## Dependence of the lattice parameter b of ZnCdHg2Te4 (Pmm2) on the share of Te replaced by As

The aim is to find the share of Te replaced by As at which the lattice parameter b of ZnCdHg2Te4 (Pmm2) reaches 9.2483 Å, within 0.0050 Å. Calculations with MACE-MPA-0 in MACE are used to answer this. Calculations are available only at the settings 0, 6.25, 12.5 and 25 %.

At 0 %, the first calculation yields 9.2588 Å. First run: extreme setting, value too high. Only the settings on one side remain, so 6.25 % comes next. Result: 9.2348 Å. Between the neighbouring settings 0 % and 6.25 %, the result passes the target of 9.2483 Å, but neither setting gives a value within the tolerance. The closest result, 9.2588 Å, belongs to 0 %. A linear estimate between the two puts the target at about 2.7 %.